Find, among 11 crystals of space group Pc, one with a minimum direct gap of 1.723 eV within 0.100 eV. Each candidate is calculated in turn with PBE in VASP. Each candidate's mean atomic mass is available from the start:

```
candidate  mean atomic mass (u)
SiGeO4                     27.5
NaLiAl2O4                  18.5
Cd2SiGeN4                  47.7
ZrSnS4                     56.4
TaSbP4O10                  36.7
Fe2SbAsS2                  62.1
HfCd2SiN4                  60.9
TaAsP4O10                  33.7
Na2ZnSiO4                  25.4
TaBiP4O10                  42.1
MgZnSi2N4                  25.2
```

Use the trend found earlier for crystals of space group Pc: a higher mean atomic mass mostly means a smaller minimum direct gap.

1. The first candidate is TaAsP4O10, with a minimum direct gap of 1.978 eV.
2. Too high, so the next pick has a higher mean atomic mass: TaSbP4O10, 36.7 u, giving 1.646 eV.

This crystal meets the tolerance and ends the search.